Searching crystals that contain oxygen for a target Sommerfeld coefficient

The aim is to find, among 9 crystals that contain oxygen, one with a Sommerfeld coefficient of 2.4 mJ/(K²·mol of atoms) to within 0.1 mJ/(K²·mol of atoms). Each candidate was calculated in turn with PBEsol+DMFT in w2dynamics 1.1.5 on the bands of Quantum ESPRESSO 7.5. All structures were relaxed with r2SCAN before these calculations. The DMFT results are for the paramagnetic state at 600 K. Earlier calculations give the maximum instantaneous d-shell moment of each candidate:

| candidate | structure | max. instantaneous moment of a d shell (μB) |
|---|---|---|
| LaTiO3 | Pnma | 1.35 |
| NaTi2O4 | spinel | 1.25 |
| Ba2LiRuO6 | Fm-3m | 1.74 |
| K2HfRuO6 | Fm-3m | 1.99 |
| BaPdS2O | Cmcm | 0.96 |
| Ti2Pb2O5 | P4/mmm | 1.24 |
| SrCuPbO3 | C2/c | 0.70 |
| LuCuO3 | cubic perovskite | 0.95 |
| SrCa5V4O14 | Amm2 | 1.60 |

For crystals that contain oxygen, earlier results show that a larger maximum instantaneous d-shell moment mostly goes with a larger Sommerfeld coefficient. The choice of candidate follows this. Starting with NaTi2O4, we obtain 1.8 mJ/(K²·mol of atoms). Below the target, hence a larger maximum instantaneous d-shell moment: LaTiO3, with 1.35 μB, gives 2.4 mJ/(K²·mol of atoms). This crystal matches the target of 2.4 mJ/(K²·mol of atoms), and the search stops.